Finding the pressure at which MoP (WC type) reaches a given volume per atom

This search looked for the pressure that brought the volume per atom of MoP (WC type) to 13.7 Å³, with a tolerance of 0.1 Å³, using PBEsol in VASP. Calculations could be carried out only at 0, 4, 8 and 16 GPa.

A first calculation was made at 0 GPa. The result was 14.1 Å³.
The current value was too high, and pressure lowers the volume per atom. Accordingly, 8 GPa was chosen as the next setting. Its run gave 13.7 Å³.
This value was accepted as within the tolerance, which ended the search.